At what share of B replaced by Al does BP (zinc blende) reach a Debye temperature of 514.58 K, within 30.00 K? Calculations with PBEsol in GPAW can answer that, as follows. The set of settings is fixed at 0, 25, 50, 75 and 100 %, and runs outside that set are not possible.

I started at 0 %, which gives 1064.61 K. At an end of the range, the first value was too high. There is nothing further out to try, so the search steps inward to 25 %, where the value is 830.70 K. A straight line through the last two runs reaches the target at about 59 %. The nearest available setting is 50 %, which gives 699.50 K.

Fitting a straight line to the last two runs gives roughly 85 %. Taking the nearest available setting, 75 %, the result is 607.50 K. The direction was right, but the step was too short. At 100 % the result is 533.58 K. That is within tolerance of the target, so the search stops here.